## Identifying a crystal among crystals of four elements with a required effective hole mass

The aim is to find, among 9 crystals of four elements, a crystal whose effective hole mass is 0.60 mₑ to within 0.05 mₑ. Candidates are calculated one after another using revPBE in PySCF. All calculations start from geometries previously relaxed with PBE. Earlier calculations provide the band gap for every candidate, as given in the following table.

<table>
<tr><th>candidate</th><th>structure</th><th>band gap (eV)</th></tr>
<tr><td>Cd6Te2SeS3</td><td>P31m</td><td>0.4</td></tr>
<tr><td>YAl2InN4</td><td>P3m1</td><td>1.5</td></tr>
<tr><td>YScGaN3</td><td>P3m1</td><td>0.9</td></tr>
<tr><td>Al2GaInP4</td><td>P-4m2</td><td>1.7</td></tr>
<tr><td>Na6IBrO2</td><td>P4/mmm</td><td>2.0</td></tr>
<tr><td>Ca4SeCI2</td><td>C2/m</td><td>1.0</td></tr>
<tr><td>Cd6TeSe2S3</td><td>P31m</td><td>0.6</td></tr>
<tr><td>TaAu3Se3S</td><td>R3m</td><td>0.4</td></tr>
<tr><td>ScAl2InN4</td><td>P3m1</td><td>1.7</td></tr>
</table>

The selection is guided by a trend seen in earlier results for crystals of four elements: those with a larger band gap tend to have a larger effective hole mass.

The search starts with Cd6TeSe2S3, and the result is 0.24 mₑ. Since the value falls short of the target, the next candidate has a larger band gap. This is Ca4SeCI2 (1.0 eV), which yields 2.02 mₑ. Since the value exceeds the target, the next candidate has a smaller band gap. This is YScGaN3 (0.9 eV), which yields 0.61 mₑ. Since the value is sufficiently close to the target of 0.60 mₑ, this is the crystal that was being looked for. The search required three runs.